Tuning Si2GeSn3N8 (Pm) to a wanted uniaxial stress by varying the strain along [010] under uniaxial stress

To find the strain along [010] under uniaxial stress that brings the uniaxial stress of Si2GeSn3N8 (Pm) to 2.2 GPa (within 0.4 GPa), I ran a series of PBE calculations with VASP. For this one, runs can be done at -1.5, -0.75, +0.75 and +1.5 % and nowhere in between.

Starting at -0.75 %, the run gives -2.2 GPa. The value so far is too low. Since more stretching needs more tensile stress, the next setting to try is +1.5 %, and that gives 4.2 GPa. Fitting a straight line to the last two runs suggests +0.80 %. The closest setting on offer is +0.75 %, and the result is 2.1 GPa. The result is within the tolerance around the target, which ends the search after three runs.